Screening crystals of space group I-42m by formation energy

I am looking for a crystal among 11 crystals of space group I-42m whose formation energy is -0.165 eV/atom, within 0.030 eV/atom. Each candidate is calculated in turn with PBEsol in SIESTA 5.4.2. Below, the candidates are listed with their volume per atom, taken from earlier calculations.

| candidate | volume per atom (Å³) |
|---|---|
| Rb3NbO8 | 16.42 |
| Ga4GeSb2Se | 26.70 |
| GaInAg2S4 | 22.76 |
| Zn2InCuS4 | 20.34 |
| Cu2GeO4 | 11.67 |
| HfAu4S4 | 22.00 |
| In4GeSb2Se | 32.53 |
| Al4SeCN2 | 13.33 |
| SrCdPb2S6 | 26.75 |
| Li2CdGeTe4 | 30.89 |
| CaCu2GeTe4 | 30.27 |

Among crystals of space group I-42m, the volume per atom and the formation energy have mostly risen together in earlier results: where the volume per atom is larger, the formation energy is usually higher. The search uses this as a guide.

Starting with CaCu2GeTe4, the formation energy is -0.273 eV/atom. The value falls short, so I move to In4GeSb2Se, where the volume per atom is larger (32.53 Å³). It gives -0.136 eV/atom. So this is the crystal that fits the target of -0.165 eV/atom. The search ends after two runs.